Using VASP with PBEsol, we determined which biaxial strain in the (0001) plane brings the density of LiTaO3 (R3c) to 7.32 g/cm³, allowing a deviation of 0.02 g/cm³. Runs are available at 0, +0.75, +1.5 and +2.25 % and at no other settings.

A calculation at 0 % gives a value of 7.44 g/cm³. The value obtained so far is too high. Since stretching a crystal usually lowers its density, the next run was made at +1.5 %, which gives 7.29 g/cm³. Since the target is bracketed by the runs at 0 % and +1.5 %, the next calculation was made at +0.75 %, within this interval, and yields 7.37 g/cm³. No available setting meets the tolerance. The target, 7.32 g/cm³, lies between the results for the neighbouring settings +0.75 % and +1.5 %, of which +1.5 % comes closer, at 7.29 g/cm³. Interpolating linearly between them places the target at approximately +1.22 %.